For Pt3Sn (Cu3Au type), we look for the pressure that gives a change in volume per atom of -1.2 %, accepting a deviation of 0.2 %. The runs are done with SIESTA at the PBEsol level. Each run must use one of the settings 2, 4, 6 and 8 GPa. Other settings are not available.

Run 1 is made at 2 GPa. Result: -0.9 %.
Because the opening run was made at an extreme setting and already gave a value that is too high, the search can only move in one direction. We continue with 6 GPa, which yields -2.5 %.
The target lies between the results at 2 GPa and 6 GPa, so we try 4 GPa, which lies between them. It gives -1.7 %.
Between 2 GPa and 4 GPa there is no further setting to try. Their results bracket the target of -1.2 %, but neither lies within the tolerance, so the search stops here. We report 2 GPa as the closest, with -0.9 %, and note that a linear interpolation places the target at about 2.8 GPa.